## Tuning the band gap of ZrSn3S8 (single layer) through the strain along the line at right angles to a shortest lattice vector under uniaxial stress

Which strain along the line at right angles to a shortest lattice vector under uniaxial stress gives ZrSn3S8 (single layer) a band gap of 2.436 eV? We accept any result within 0.010 eV. To find out, we run PBE0@PBE calculations in GPAW. All structures had been relaxed in advance. That relaxation used PBE, a different method. Only the following settings can be chosen for a run: -1.5, -0.75, 0, +0.75 and +1.5 %.

First we try 0 %. We obtain 2.336 eV. This value is too low. One run does not tell us which way to go. So we make a second run at +1.5 %, which gives 2.243 eV. The last two runs define a straight line. That line hits the target near -1.61 %. We run at -1.5 %, the nearest setting, and obtain 2.438 eV. This is within the tolerance. So the search stops here.